We look for the share of P replaced by As that brings the volume per atom of BP (wurtzite) to 13.5 Å³ (tolerance 0.1 Å³), calculating with PBEsol in the unnamed code. Settings available for runs: 0, 25, 50, 75 and 100 %. Intermediate values are not covered.

At 25 %, the calculation gives 12.0 Å³. The result lies below the target. To find the direction, a second run at 50 % follows, giving 12.5 Å³. From a linear estimate the target lies at about 100 %. Running at the nearest setting, 100 %, yields 13.5 Å³. That is close enough to the target of 13.5 Å³, and no further runs are needed.